Among 9 films that contain germanium, I looked for one with an ionisation energy of 8.351 eV within 0.100 eV, calculating the ionisation energy with PBE+D3 in VASP for one candidate at a time. The structures used here had been relaxed with PBE in advance.

From earlier calculations, I compiled the band gap of all candidates, as listed below.

| candidate | crystal structure | film | band gap (eV) |
|---|---|---|---|
| CaGaGeH(11-20) | P3m1 | 10.4 Å | 0.526 |
| GeSnO4(001) | P2_1/c | 10.3 Å | 1.069 |
| SiGeN2O(010) | Cm | 6.0 Å | 1.786 |
| Si4GeC3(010) | Cm | 8.1 Å | 0.537 |
| Si2GeN4(010) | P2_1/m | 6.0 Å | 1.463 |
| SiGeO4(010) | P2_1/c | 8.7 Å | 2.802 |
| MgGeN2(11-20) | P3m1 | 6.5 Å | 0.992 |
| Si2GeC(11-20) | R3m | 3.6 Å | 0.880 |
| SiGeSn2(001) | C2/m | 7.5 Å, H-capped | 0.736 |

I chose candidates using a trend seen in earlier results for films that contain germanium: those with a larger band gap mostly also have a higher ionisation energy.

The first candidate was Si4GeC3(010), for which I obtained an ionisation energy of 4.768 eV. Since the result is below the target, the next candidate was SiGeN2O(010), with a larger band gap of 1.786 eV. This gave 6.545 eV. With the result too low, I selected SiGeO4(010), which has a larger band gap of 2.802 eV. It yielded 8.393 eV. The crystal thus meets the criterion, and the search was complete after three runs.